The question is which of 14 films with (001) faces that contain molybdenum reaches a surface energy of 3.26 J/m², within 0.10 J/m². We answer it by calculating one candidate after the other with r2SCAN in the unnamed plane-wave code. Below is the mean nearest-neighbour distance of each candidate, taken from earlier calculations.

| candidate | crystal structure | film | mean nearest-neighbour distance (Å) |
|---|---|---|---|
| ZnMoO4(001) | P2/c | 7.3 Å | 1.8158 |
| MoPbO4(001) | I4_1/a | 12.0 Å | 1.8932 |
| W4Mo3(001) | I4/mmm | 11.0 Å | 2.6729 |
| SrMoO4(001) | I4_1/a | 9.1 Å | 1.8999 |
| Ti2Mo5(001) | C2/m | 13.9 Å | 2.6172 |
| BaMoO4(001) | I4_1/a | 9.5 Å | 1.9287 |
| Ba2MoO4(001) | I4/mmm | 6.7 Å | 2.2507 |
| TiMo2Si6(001) | C222 | 19.5 Å | 2.5034 |
| Co2MoB4(001) | Immm | 18.5 Å | 1.9242 |
| Nb2Mo3(001) | C2/m | 13.7 Å | 2.6649 |
| In2MoO6(001) | P4_2/mnm | 9.6 Å | 1.9555 |
| W2MoSi6(001) | C2/m | 17.9 Å | 2.5506 |
| WMo2Si6(001) | C222 | 13.2 Å | 2.5051 |
| WMoC(001) | P2_12_12 | 12.0 Å | 2.0790 |

A useful guide comes from earlier results for films with (001) faces that contain molybdenum. Those with a larger mean nearest-neighbour distance mostly have a higher surface energy, so we pick candidates with this in mind.

The search opens with W2MoSi6(001). Its surface energy is 2.94 J/m². We fall short of the target, so the next candidate is Ti2Mo5(001), with a larger mean nearest-neighbour distance of 2.6172 Å. Its result is 3.24 J/m². This is the crystal we were looking for, and the search ends here after two runs.